At which biaxial strain in the (0001) plane does the density of PtRu5 (P-6m2) reach 13.69 g/cm³, within 0.03 g/cm³? PBE calculations in VASP 6.6.1 answer this. Only the settings -0.75, 0, +0.75 and +1.5 % can be computed.

At 0 %, the first run yields 13.77 g/cm³. So far the result is too high. Because stretching a crystal usually lowers its density, the search moves to +1.5 %. The result there is 13.49 g/cm³.

The linear estimate from the last two runs is about +0.43 %. The closest setting available is +0.75 %, which gives 13.63 g/cm³. No setting meets the tolerance. The results for 0 % and +0.75 % bracket the target of 13.69 g/cm³, but neither lies within tolerance. The closest is +0.75 %, at 13.63 g/cm³. A straight line between the two results reaches 13.69 g/cm³ at about +0.43 %.